We searched 12 crystals of space group Pm for a density of 5.09 g/cm³ (tolerance 0.20 g/cm³), calculating one candidate after another with SevenNet-l3i5 in SevenNet.

For all candidates the mean atomic mass is already available:

| candidate | mean atomic mass (u) |
|---|---|
| Mn3FeAs4 | 65.04 |
| La2LuYO6 | 63.77 |
| NiRuSiGe | 65.12 |
| Hf2V2Si3Ge | 76.97 |
| Cu2AgGe | 76.90 |
| NiPtSiGe | 88.62 |
| Nb2W3C2N3 | 80.34 |
| Ti4Nb2C3N3 | 37.94 |
| In2Ag2Au3Sn3 | 139.24 |
| MgZn2CdO4 | 41.43 |
| AlGaSb2N4 | 49.53 |
| La2YAlO6 | 48.97 |

For crystals of space group Pm, earlier results show that a higher mean atomic mass mostly goes with a higher density. The choice of candidate follows this.

1. First up is Hf2V2Si3Ge: its density comes out at 8.12 g/cm³.
2. Too high. A lower mean atomic mass should help, so MgZn2CdO4 (41.43 u) comes next, giving 5.12 g/cm³.

That identifies the crystal sought, and no further candidates are needed.